The aim of this part of the work was to locate the share of Si replaced by Ge for which the lattice parameter c of SiO2 (P6_3/mmc) equals 8.795 Å within a tolerance of 0.030 Å. The calculations were carried out with PBE in VASP. Since runs are possible only at 0, 25, 50, 75 and 100 %, the answer is restricted to these values.

We began at 50 %, where the calculation yields 8.915 Å. Being too high, this result called for a second run to establish the direction of change. At 75 %, we obtain 9.090 Å.

The straight line defined by the last two results crosses the target at approximately 33 %, so the next run was made at 25 %, the nearest available setting. It yields 8.783 Å. This value lies within the tolerance, so the search was complete after three runs.